I am searching for the biaxial strain in its plane that brings the band gap of GeP (single layer) to 2.47 eV, within 0.01 eV. Each run is an HSE06 calculation in VASP. All geometries come from an earlier relaxation with LDA. The settings open to me are 0, +0.75, +1.5 and +2.25 %, and nothing else.

The first run, at +1.5 %, gives 2.39 eV.

Too low. With a single point I cannot tell the direction, so I tried 0 % as well and got 2.47 eV. Close enough to 2.47 eV. Search done.